### Screening crystals that contain copper for a chosen mean nearest-neighbour distance

This search covers 11 crystals that contain copper. The target is a mean nearest-neighbour distance of 2.503 Å, within 0.030 Å, and each candidate gets its own MACE-MPA-0 run in MACE 0.3.16. For all candidates, the mean atomic mass is known in advance:

| candidate | structure | mean atomic mass (u) |
|---|---|---|
| CuAu | WC type | 130.3 |
| BaSr3Cu4O8 | Cm | 48.9 |
| Ba2LaVCu2O8 | P4/mmm | 51.4 |
| Zn3CuO4 | Pm | 40.5 |
| Co2Cu | I4/mcm | 60.5 |
| GaCoNiCu | F-43m | 62.7 |
| TiCu | P3m1 | 55.7 |
| Mg2CdCu3O6 | Cm | 37.3 |
| KMnCuCl6 | P312 | 41.1 |
| CoCu | I4_1/amd | 61.2 |
| CuAg2AsS4 | I-42m | 60.3 |

Earlier results for crystals that contain copper show that a higher mean atomic mass mostly goes with a larger mean nearest-neighbour distance. This guides the choice.

First candidate: CuAu, with 2.736 Å. Since the result is too high, the next candidate has a lower mean atomic mass: CoCu, at 61.2 u, giving 2.517 Å. The result meets the target of 2.503 Å, so this is our crystal.